To find a Fermi velocity of 7.62 ×10⁵ m/s within 0.20 ×10⁵ m/s among 12 crystals of space group P3m1 that contain nitrogen, candidates are calculated one at a time with PBE in VASP.

Known values of mean atomic mass for the candidates are given below.

```
candidate  mean atomic mass (u)
ZrHgSbN                  106.90
TiCrN2                    31.97
TaNbN                     95.95
ZrPbSbN                  108.55
HgMoSbN                  108.08
TaMoN2                    76.23
TaNbN2                    75.47
TiNbN2                    42.20
MnGeN2                    38.90
AlWN2                     59.71
TiPbAsN                   86.00
ZrMoCN                    53.30
```

The choice uses the trend found earlier for crystals of space group P3m1 that contain nitrogen: a higher mean atomic mass mostly comes with a higher Fermi velocity. We start with TiPbAsN, whose Fermi velocity comes out as 6.86 ×10⁵ m/s. Too low. The next candidate has a higher mean atomic mass: TaNbN, at 95.95 u, gives 6.17 ×10⁵ m/s. The result for TaNbN moved away from the target, against the rule of thumb, so the mean atomic mass is not all that counts. The search continues. Since the result is too low, we turn to a higher mean atomic mass and take ZrPbSbN (108.55 u). It gives 7.74 ×10⁵ m/s. This is the crystal sought, and the search ends.